At which biaxial strain in its plane does VBrO (single layer) have a mean nearest-neighbour distance of 2.169 Å, within 0.002 Å? The calculations below, done with r2SCAN in the unnamed code, answer this. Settings other than 0, +1, +2 and +4 % cannot be run.

At 0 %, the first run gives 2.151 Å. The value so far is too low. Since stretching a crystal usually moves its atoms apart, the next run was +2 %, which gave 2.169 Å. This meets the target of 2.169 Å within the tolerance, and the search stops after two runs.